This search seeks the biaxial strain in the (001) plane for which the density of Li2SiO3 (Cmc2_1) equals 2.606 g/cm³ within 0.006 g/cm³. All runs are r2SCAN calculations in VASP. Only the settings -3.6, -2.4, -1.2 and 0 % are available for calculation.

At 0 %, the first run yields 2.567 g/cm³. The last result was too low. The relevant physical fact is that stretching a crystal usually lowers its density. Accordingly, -1.2 % was chosen next. This run gave 2.603 g/cm³. The target is met within the tolerance. The search ends with this run.